The target is a Debye temperature of 184.9 K, with a tolerance of 10.0 K, and the candidates are 11 crystals that contain indium. Their Debye temperature is calculated one by one with PET-OMat-S in UPET.

The mean atomic mass of every candidate is already known and is listed in the following table.

```
candidate     structure  mean atomic mass (u)
Al2In4Sb3As3         Cm                  91.9
Al7InP8           P-3m1                  34.5
GaIn2As3           P3m1                  87.4
AlIn2Sb2N          P3m1                  85.7
GaIn2Sb2As       Pmn2_1                 103.0
ZnIn3Pt2            R3m                 133.3
TiAlIn4As5P          Cm                  78.3
NbIn2Ni9         P4/mmm                  70.9
Y2ScAl2InN6        C2/m                  39.6
GaIn3Sb4          P-43m                 112.7
InAu2PdSb          P3m1                 147.4
```

Earlier results suggest a useful rule for crystals that contain indium: where the mean atomic mass is higher, the Debye temperature is mostly lower. The search followed this rule in choosing candidates.

The first candidate is NbIn2Ni9, and its Debye temperature comes out as 411.0 K.

With the result too high, ZnIn3Pt2 is chosen next for its higher mean atomic mass of 133.3 u. It gives 146.8 K.

By a linear estimate from the last two runs, the target lies at a mean atomic mass of about 124.3 u. The calculation for the nearest remaining candidate, GaIn3Sb4 with 112.7 u, gives 188.4 K.

This crystal is therefore the one that was sought, found after three runs.